At which pressure does the mean nearest-neighbour distance of Ta2HgMo (Heusler) come to 2.7815 Å, within 0.0020 Å? This is determined with PBEsol in the unnamed plane-wave code. Calculations are available for 0, 4, 8 and 12 GPa only.

The search is started at 0 GPa, which gives 2.8291 Å. The result is too high, and pressure usually brings the atoms closer together. The next setting is therefore 8 GPa, for which 2.7961 Å is obtained. The target is estimated at about 11.5 GPa by a straight line through the last two points. A run at 12 GPa, the nearest available setting, gives 2.7814 Å. This result lies within the tolerance, so no further runs are made.